## Reaching a target lattice parameter b in WMo3Se3S5 (Pm) by adjusting the share of Mo replaced by Hf

The target is a lattice parameter b of 3.271 Å for WMo3Se3S5 (Pm), with a tolerance of 0.010 Å. Runs with PBE+D3(BJ) in the unnamed plane-wave code are made at different values of the share of Mo replaced by Hf until it is met. Runs can be carried out at 0, 33.3, 66.7 and 100 %, and at no other setting.

The search begins at 66.7 %, which yields 3.340 Å.

The target lies below this value. A second run at 33.3 % is needed to see which way the value moves. It returns 3.272 Å.

This meets the target of 3.271 Å within the tolerance. Two runs were needed in total.